# The maximum zone-centre phonon frequency without LO shift of crystals that contain gallium and a search for a set value

Among 15 crystals that contain gallium, we search for a maximum zone-centre phonon frequency without LO shift of 353.4 cm⁻¹, with a tolerance of 20.0 cm⁻¹. The maximum zone-centre phonon frequency without LO shift is calculated for one candidate after another, with PBE+D3 in CP2K. We already have the bulk modulus for each candidate from earlier calculations. Here they are.

| candidate | bulk modulus (GPa) |
|---|---|
| AlGa2BiAs2 (I-4m2) | 55.3 |
| AlGa2As2P (I-4m2) | 70.9 |
| GaInTeSe (P-6m2) | 27.0 |
| Al2Ga3Sb3N2 (Imm2) | 71.6 |
| Ga3In2As4P (R3m) | 60.2 |
| GaSb (zinc blende) | 48.0 |
| GaBP2 (R3m) | 106.6 |
| GaInAsN (P3m1) | 83.8 |
| Li3Ga (Fm-3m) | 26.2 |
| GaBSbAs (R3m) | 75.5 |
| GaInS2 (P6_3mc) | 36.8 |
| GaGeSn2 (Cm) | 54.3 |
| Ga4SbAs2P (P-42m) | 60.7 |
| GaN (zinc blende) | 176.6 |
| LuGa3O6 (Cm) | 141.4 |

Earlier results for crystals that contain gallium show a trend. Those with a higher bulk modulus mostly have a higher maximum zone-centre phonon frequency without LO shift. I used this to choose the next candidate.

For GaInAsN, the first candidate, we get 535.7 cm⁻¹. The value is too high, so the next crystal needs a lower bulk modulus. We try GaInS2 (36.8 GPa) and get 318.2 cm⁻¹. We draw a straight line through the last two results. It meets the target at a bulk modulus of about 44.4 GPa. The nearest remaining crystal is GaSb (48.0 GPa). Its result is 221.6 cm⁻¹. The result for GaSb moved away from the target. This goes against the rule of thumb. So bulk modulus is not all that counts. We continue the search. Since the result is too low, we look for a higher bulk modulus. GaBSbAs has 75.5 GPa. Its result is 597.2 cm⁻¹. From the last two results, a straight line suggests a bulk modulus near 57.6 GPa. We take AlGa2BiAs2, whose bulk modulus is 55.3 GPa. The result is 343.8 cm⁻¹. This is within the tolerance. So this crystal is the one, found after five runs.